We searched among 10 crystals that contain gallium for one with a formation energy of -2.05 eV/atom, within 0.07 eV/atom, calculating the formation energy of one candidate at a time with r2SCAN in the unnamed code. Before the search, we gathered the volume per atom of each candidate from earlier calculations:

| candidate | structure | volume per atom (Å³) |
|---|---|---|
| AlGaAu | half-Heusler | 18.277 |
| AlGa2SbAs2 | Imm2 | 24.829 |
| NbGaPb2O6 | Amm2 | 12.872 |
| GaInSb2 | R-3m | 25.894 |
| Al2Ga2SbN3 | Amm2 | 15.902 |
| Ga2SbP | Ima2 | 24.358 |
| GaAlP2 | Pmc2_1 | 20.425 |
| Lu2Ga8Pd | P4/mmm | 17.892 |
| NaLiGa2Se4 | C222_1 | 25.852 |
| YGaO3 | R-3c | 10.955 |

The choice was guided by earlier results for crystals that contain gallium: among them, a larger volume per atom mostly came with a higher formation energy.

Starting with Lu2Ga8Pd, we found a formation energy of -0.51 eV/atom.

The last value exceeded the target, so YGaO3, with its smaller volume per atom of 10.955 Å³, was calculated next, giving -2.95 eV/atom.

A straight line through the last two results put the target at a volume per atom of about 13.514 Å³. Of the remaining candidates, NbGaPb2O6 came nearest, at 12.872 Å³, and gave -2.06 eV/atom.

This crystal fell within the tolerance, so the search was complete after three runs.